This search varies the pressure for In2TeS (R-3m). The target Fermi velocity is 7.583 ×10⁵ m/s, within 0.010 ×10⁵ m/s. Each run is a calculation with PBEsol+D3(BJ) in VASP 6.6.1. These calculations start from structures relaxed with another method, PBEsol. Only the settings 0, 0.5, 1 and 1.5 GPa can be computed.

Start at 0 GPa. The run gives 7.509 ×10⁵ m/s. The value from the first run is too low. That run used an extreme setting, so only one direction is left. We take 0.5 GPa next. The result is 7.585 ×10⁵ m/s. This is within the tolerance. The search ends.